# Search over share of Re replaced by Fe for a chosen lattice parameter a of TiRe (CsCl type)

The question here is which share of Re replaced by Fe brings the lattice parameter a of TiRe (CsCl type) to 3.0824 Å, within 0.0080 Å. I ran PBEsol in VASP to find it. The available runs cover 0, 25, 50, 75 and 100 % and nothing in between.

Starting at 25 %, I obtain 3.0505 Å. The value is too low. With a single run I cannot tell the direction, so I make a second run at 75 %, which gives 2.9665 Å.

Drawing a straight line through the last two results puts the target at about 6 %. At 0 %, the nearest setting I can use, the result is 3.0822 Å. This result meets the target within the tolerance, and three runs were enough.